Matching a required effective hole mass across crystals that contain scandium

Which of the 14 crystals that contain scandium has an effective hole mass of 1.4 mₑ, within 0.1 mₑ? To answer this, candidates were calculated one after another with SCAN in VASP 6.6.1. All calculations were carried out on structures relaxed beforehand with r2SCAN.

The table below gives the band gap of every candidate as known from previous calculations.

```json
[
  {"candidate": "YSc2N3 (P2/m)", "band gap (eV)": 0.4},
  {"candidate": "LaSc3O6 (Imm2)", "band gap (eV)": 4.1},
  {"candidate": "LaScB2Se6 (R-3)", "band gap (eV)": 1.8},
  {"candidate": "Y2Sc2InN5 (C2/m)", "band gap (eV)": 1.2},
  {"candidate": "Sc2AlGaO6 (P-6m2)", "band gap (eV)": 3.8},
  {"candidate": "YScAl4N6 (Cm)", "band gap (eV)": 1.8},
  {"candidate": "Sc3Al3In2N8 (Cm)", "band gap (eV)": 2.3},
  {"candidate": "LaYSc2O6 (P4/mmm)", "band gap (eV)": 3.0},
  {"candidate": "Sc2Si2O7 (C2/m)", "band gap (eV)": 4.9},
  {"candidate": "Sc4Al3N7 (R3m)", "band gap (eV)": 0.7},
  {"candidate": "ScAl4InN6 (C2/m)", "band gap (eV)": 2.9},
  {"candidate": "ScInO3 (R-3c)", "band gap (eV)": 2.5},
  {"candidate": "YSc4N5 (R-3m)", "band gap (eV)": 0.3},
  {"candidate": "Sc2Si2O7 (Fd-3m)", "band gap (eV)": 4.3}
]
```

Among crystals that contain scandium, earlier results show that a larger band gap generally goes with a larger effective hole mass. This trend guided the choice of candidates.

1. The first candidate, LaSc3O6, gave an effective hole mass of 1.1 mₑ.
2. The result lies below the target. The next candidate, Sc2Si2O7 (C2/m), has a larger band gap (4.9 eV) and gave 3.0 mₑ.
3. Joining the last two results by a straight line gives a band gap of approximately 4.2 eV for the target. The candidate nearest to this, Sc2Si2O7 (Fd-3m) (4.3 eV), returned 1.4 mₑ.

As the value lies within the tolerance, this is the crystal sought, found after three runs.